The mean nearest-neighbour distance of Si2GeSn (Pmm2) as a function of biaxial strain in the (001) plane

For Si2GeSn (Pmm2), we need the biaxial strain in the (001) plane at which its mean nearest-neighbour distance comes to 2.4514 Å within 0.0009 Å. We find it with GFN1-xTB runs in tblite. Any run has to use one of -2.4, -1.6, -0.8 and 0 %.

The first run, at 0 %, gives 2.4640 Å.

It is known that stretching a crystal usually moves its atoms apart. As the current value is too high, the search moves to −1.6 % and obtains 2.4520 Å.

Since this falls within the tolerance, no further run is needed.